### Selecting among crystals that contain indium by band gap

Calculations with LDA in VASP are used to find, among 9 crystals that contain indium, one whose band gap is 0.23 eV within 0.05 eV. Candidates are taken one at a time. Before these calculations, the crystal structures were relaxed with PBEsol. For every candidate, the mean atomic mass is known in advance:

```
candidate   structure  mean atomic mass (u)
Sc5InN6          C2/m                  35.3
AlIn4As2P3         Cm                  72.9
In2NiPd          C2/m                  98.7
In6Se7         P2_1/m                  95.5
In2NiAg          C2/m                  99.1
GaIn2As3         Imm2                  87.4
Al2In3Sb5        Imm2                 100.7
YSc2In2N5         P-1                  47.8
AlGaInP3       C222_1                  50.7
```

Previous work on crystals that contain indium shows that a higher mean atomic mass usually goes with a smaller band gap. Within crystals that contain indium, this serves as a guide when choosing which candidate to calculate. The first calculation, for AlGaInP3, yields 1.44 eV. This is too high, so the next candidate has a higher mean atomic mass: Al2In3Sb5, with 100.7 u. It gives 0.25 eV. The crystal sought has therefore been found, after two runs.